We now use Quantum ESPRESSO and PBE to find out at what share of Ge replaced by Si the density of Ge3N4 (P6_3/m) comes to 3.47 g/cm³, allowing a tolerance of 0.10 g/cm³. Only the following settings are available for the runs: 0, 33.3, 50, 83.3 and 100 %.

At 0 %, the first run comes out at 5.11 g/cm³.
Our first run sat at one end of the range of settings, and the value it gave was too high. The only way forward is towards the other end, so we try 33.3 % next and obtain 4.54 g/cm³.
Using a linear estimate based on the last two runs, the target should lie at about 96 %. We try 100 %, the nearest available setting, which gives 3.13 g/cm³.
A linear estimate from the last two runs points to about 84 %. The nearest setting we can use is 83.3 %, and it gives 3.52 g/cm³.
This is near enough to 3.47 g/cm³, so we stop after four runs.